Locating the share of Ni replaced by Pt that sets the mean nearest-neighbour distance of Al6Co2Ni3Cu (Pmm2)

The aim was to find the share of Ni replaced by Pt that brings the mean nearest-neighbour distance of Al6Co2Ni3Cu (Pmm2) to 2.4941 Å, within 0.0030 Å. The calculations used PBEsol in VASP. Calculations are available only at 0, 33.3, 66.7 and 100 %.

We started at 33.3 % and obtained 2.4826 Å.

The value was too low, but one run cannot show the direction. We therefore ran a second calculation at 100 % and obtained 2.5221 Å.

A straight line through the last two runs reaches the target at about 53 %. The nearest available setting is 66.7 %, which gave 2.4958 Å.

This meets the tolerance. In total, the search required three runs.